Adjusting the share of C replaced by S to reach a required lattice parameter a of C (R-3m)

The aim is to find the share of C replaced by S that brings the lattice parameter a of C (R-3m) to 2.461 Å, with a tolerance of 0.002 Å. Runs were done with GFN1-xTB in tblite. It should be kept in mind that calculations are possible at 0, 1.92, 3.57 and 6.25 % and at no other settings.

Starting at 6.25 %, the result is 2.488 Å. A result that is too high at the edge of the range leaves only one direction open. Accordingly, 3.57 % was chosen next, giving 2.475 Å.

A linear estimate from the last two runs puts the target at about 0.7 %. The closest setting available, 0 %, was used and gives 2.458 Å. The target is bracketed by 0 % and 3.57 %. At 1.92 %, which lies between them, 2.466 Å is obtained. No setting was found that meets the tolerance. The target of 2.461 Å lies between the results for the neighbouring settings 0 % and 1.92 %, but neither result falls within tolerance. The closest is 0 %, with 2.458 Å. A straight line between the two results reaches the target at about 0.7 %.